Among 11 films with (010) faces that contain sulfur, the aim is to find one whose electron affinity is 3.433 eV, within 0.050 eV. Each candidate is calculated in turn with HSE06 using the unnamed plane-wave code.

Earlier calculations provide the band gap for all candidates, shown in the table.

```json
[
  {"candidate": "YS2(010)", "crystal structure": "C2/m", "film": "4.3 Å", "band gap (eV)": 3.06},
  {"candidate": "ZnCd2Hg2S5(010)", "crystal structure": "Cm", "film": "4.1 Å", "band gap (eV)": 2.71},
  {"candidate": "Mg6Se5S(010)", "crystal structure": "C2/m", "film": "11.5 Å", "band gap (eV)": 2.15},
  {"candidate": "Mg2CdSeS2(010)", "crystal structure": "Cmc2_1", "film": "3.6 Å", "band gap (eV)": 3.96},
  {"candidate": "Ga2In2Te5S(010)", "crystal structure": "Cm", "film": "8.3 Å", "band gap (eV)": 2.13},
  {"candidate": "Ba2SrS3(010)", "crystal structure": "Immm", "film": "9.3 Å", "band gap (eV)": 3.22},
  {"candidate": "Pb7Se2S5(010)", "crystal structure": "C2/m", "film": "8.5 Å", "band gap (eV)": 1.08},
  {"candidate": "Sc2TeS2(010)", "crystal structure": "Immm", "film": "12.6 Å", "band gap (eV)": 1.92},
  {"candidate": "Ag2GeTeS2(010)", "crystal structure": "Imm2", "film": "5.9 Å", "band gap (eV)": 1.24},
  {"candidate": "MgHgS2(010)", "crystal structure": "Cm", "film": "10.3 Å", "band gap (eV)": 2.62},
  {"candidate": "SrS3(010)", "crystal structure": "Aea2", "film": "8.1 Å", "band gap (eV)": 2.56}
]
```

In earlier results for films with (010) faces that contain sulfur, band gap and electron affinity have mostly moved in opposite directions, a larger band gap going with a smaller electron affinity. This helps decide which candidate to try. First, Pb7Se2S5(010) is calculated. Its electron affinity is 3.643 eV. The result is above the target. The next candidate, Ag2GeTeS2(010), has a larger band gap of 1.24 eV and gives 4.297 eV. This step, to Ag2GeTeS2(010), went against the rule of thumb and away from the target. The band gap is therefore not everything, and the search continues. Since the value is too high, the search turns to a larger band gap, choosing Mg6Se5S(010) (2.15 eV). It gives 3.427 eV. This meets the target: Mg6Se5S(010) gives 3.427 eV. In all, three runs were needed.